**Screening of crystals that contain yttrium for a specified effective electron mass**

The task is to find which of 9 crystals that contain yttrium has an effective electron mass of 0.363 mₑ, to within 0.008 mₑ. The effective electron mass is calculated for one candidate at a time with PBEsol in VASP. Previous calculations provide the minimum direct gap for each candidate, as follows.

```
candidate  structure  minimum direct gap (eV)
YGaO3            R32                      3.3
Cs3YBr6        Fm-3m                      4.1
YScGa2O6      P2_1/c                      2.3
YMgGaSnN4         Pm                      0.9
Y2AsN           P3m1                      1.3
YbYH2O4           Pm                      4.1
YAl2Ga3N6       P3m1                      2.1
CsYSe2          R-3m                      2.4
NaYF4           R-3m                      6.8
```

Among crystals that contain yttrium, a larger minimum direct gap has generally gone with a larger effective electron mass in earlier results, and the search is steered accordingly.

1. Starting with NaYF4, the effective electron mass comes out at 0.560 mₑ.
2. Being too high, this points towards a smaller minimum direct gap. The candidate Cs3YBr6, with a minimum direct gap of 4.1 eV, gives 0.388 mₑ.
3. Since the value is too high, the search moves to a smaller minimum direct gap and takes YGaO3 (3.3 eV), which yields 0.360 mₑ.

This crystal fits the target, and the search stops here.